Calculations with PBE in VASP are used to find the strain along [1-100] under uniaxial stress that brings the density of La2Zn17 (R-3m) to 7.16 g/cm³, within 0.01 g/cm³. Calculations can be done at 0, +0.75, +1.5 and +2.25 % and at no other setting.

Starting at 0 %, the result is 7.19 g/cm³. It is known that stretching a crystal usually lowers its density. With the current value too high, the search continues at +1.5 %, which yields 7.13 g/cm³.

A straight line through the two latest results crosses the target near +0.75 %. The closest available setting is +0.75 %, and it yields 7.16 g/cm³. This is within the tolerance, and the search ends.